KCl (rock salt): finding the right pressure for a target band gap

Here's the question. At what pressure does the band gap of KCl (rock salt) reach 6.83 eV, within 0.03 eV? We answer it with HSE06@PBE calculations in GPAW 26.7.0. The structures weren't relaxed with the same method. That was done beforehand with r2SCAN. Runs are possible at 0, 1, 2, 3 and 4 GPa. That's the full list.

At 3 GPa, the result is 6.91 eV. That's our starting point.

That's too high. One run doesn't tell us which way to go. So we try 4 GPa next. It gives 7.03 eV.

The straight line through the last two results reaches the target near 2.3 GPa. So next is 2 GPa, the closest we have. That gives 6.78 eV.

No setting hits the target. 6.83 eV falls between the results of 2 GPa and 3 GPa, which are neighbours. Both miss the tolerance. 2 GPa comes closest, at 6.78 eV. Drawing a line between them, we would hit the target near 2.4 GPa.